Calculations with MACE-MPA-0 in MACE were run to find the strain along [001] under uniaxial stress that brought the volume per atom of Si7Sn (P2_1/m) to 22.02 Å³ within 0.02 Å³. The available runs covered -1.6, -0.8, 0, +0.8 and +1.6 %, and nothing in between or beyond.

The first run, at +1.6 %, gave 22.20 Å³. The last result was too high. The next setting, +0.8 %, was chosen on the side indicated by the fact that stretching a crystal usually gives it more volume. It gave 22.12 Å³. By linear estimate from the two latest runs, the target lay near -0.20 %. The next run used 0 % and gave 22.03 Å³. This satisfied the target value, 22.02 Å³, within the tolerance. The search was stopped after three runs.